Question: at which strain along [001] under uniaxial stress does the mean nearest-neighbour distance of Nb3Si (Pm-3n) reach 2.597 Å, within 0.001 Å? Calculations with r2SCAN in VASP 6.6.1 answer it. Runs are available only at 0, +0.8, +1.6 and +2.4 %.

First run: +0.8 %, giving 2.611 Å. That is too high. One run does not show which way to go. A second run is made at 0 %. It gives 2.623 Å. A straight line through the last two runs reaches the target at about +1.73 %. The nearest setting available is +1.6 %. It gives 2.600 Å. Still short of the target, in the right direction. The next run is at +2.4 %, giving 2.595 Å. No setting meets the target. The target of 2.597 Å lies between the results for +1.6 % and +2.4 %, but neither is within the tolerance. The closest is +2.4 %, with 2.595 Å. A straight line between the two results reaches 2.597 Å at about +2.08 %.